This section follows a search for the share of As replaced by P that gives CdAs2 (I4_122) a density of 4.8 g/cm³, within 0.1 g/cm³, the density being calculated with PET-OMat-S+D3(BJ) in UPET 0.3.1. The search is confined to the settings 0, 25, 50, 75 and 100 %, since these are the only ones at which a run can be made.

A first calculation at 0 % yields 5.8 g/cm³. The search began at an end of the available settings, where the result proved too high. With every remaining option on the opposite side, the natural next step was 25 %, and it produced 5.5 g/cm³. Taking the last two results as lying on a straight line gives an estimate of about 83 % for the target. The closest setting available is 75 %, where the calculation gives 4.8 g/cm³. This meets the target: at 75 % the result is 4.8 g/cm³, after three runs in all.